# Search for a target minimum direct gap among crystals that contain tin

Among 11 crystals that contain tin, a crystal with a minimum direct gap of 1.106 eV, within 0.100 eV, is sought. Candidates are calculated one after another with PBE+D3, using CP2K 2026.2. All calculations used structures that had previously been relaxed with PBEsol. For all candidates, the mean atomic mass is available beforehand, as listed below.

```
candidate     structure  mean atomic mass (u)
Si3SnO8             R3m                  27.6
Cd2SnO4            Pbam                  58.2
SnO2               Pbca                  50.2
SnSiO4           C222_1                  35.1
GeSnO4             Cmmm                  42.6
Zn4Si2GeSnN8         P1                  38.8
Si3SnO8            Immm                  27.6
CsRbSn2Pb2O7         P3                  75.6
Mg2SiSnN4           I-4                  31.4
SnSe2             Fd-3m                  92.2
SiSnC2           P6_3mc                  42.7
```

For crystals that contain tin, the minimum direct gap is mostly smaller where the mean atomic mass is higher, according to earlier results. This relation informs the selection.

The first crystal taken up is Si3SnO8 (R3m), and its minimum direct gap is found to be 3.177 eV.

Since the value exceeds the target, the next candidate should have a higher mean atomic mass. The calculation for Cd2SnO4, whose mean atomic mass is 58.2 u, gives 0.555 eV.

Joining the last two results by a straight line places the target near a mean atomic mass of 51.8 u. Among the candidates left, SnO2 (50.2 u) is the closest, and its calculation yields 1.097 eV.

This satisfies the tolerance, so the crystal is the one sought. The search required three runs in total.